## Search over the strain along [001] under uniaxial stress for a target band gap of K2MgHfO4 (C2/m)

The question addressed here was at which strain along [001] under uniaxial stress the band gap of K2MgHfO4 (C2/m) would equal 3.69 eV to within 0.01 eV. It was answered with PBEsol calculations in ABINIT. The grid of settings comprised -2, -1, 0, +1 and +2 % only.

The search began at 0 %, where the value was 3.73 eV. As the first result lay above the target and its dependence on the setting was not yet known, the next run was made at -2 %. This gave 3.65 eV.

From the last two points, a linear estimate put the target at roughly -1.0 %. The closest setting, -1 %, was used next and gave 3.69 eV. The value was within the tolerance, and the search was complete after three runs.